## Screening of crystals of space group Cmmm for a chosen static permittivity

The question is which of 10 crystals of space group Cmmm has a static permittivity of 12.6, within 0.5. The static permittivity is calculated with PBEsol in VASP, one candidate at a time. For each candidate, the minimum direct gap was calculated earlier. The table below collects these values.

```
candidate,minimum direct gap (eV)
CaBrCl,4.71
TiGe3O8,1.81
HfGe3O8,1.87
ScSbO4,1.54
HfSnO4,2.29
Hf2SiGeO8,1.58
ZrGe3O8,1.85
SnSiO4,2.07
HfSiSn2O8,2.17
Mg3ZnO4,3.34
```

Guide for the search: earlier results for crystals of space group Cmmm. In these, the static permittivity is mostly lower where the minimum direct gap is larger. The first calculation is for TiGe3O8. The result is 24.5. Since the value is too high, Mg3ZnO4 follows. Its minimum direct gap of 3.34 eV is larger. The calculation gives 12.7. Its value meets the target of 12.6 within the tolerance. The search stops with this crystal.